Target density of Li2TiO3 (C2/c): determination of the biaxial strain in the (100) plane

Calculations with PBE in VASP 6.6.1 determine the biaxial strain in the (100) plane at which the density of Li2TiO3 (C2/c) comes to 3.321 g/cm³, within 0.007 g/cm³. The accessible settings are limited to -1, 0, +1 and +2 %.

The first run, at 0 %, gives 3.362 g/cm³. So far the value is too high, and stretching a crystal usually lowers its density. This points to +1 %, which gives 3.319 g/cm³. The result is within the tolerance, so the search stops here, after two runs. Interpolation between the runs puts exactly 3.321 g/cm³ at about +0.95 %.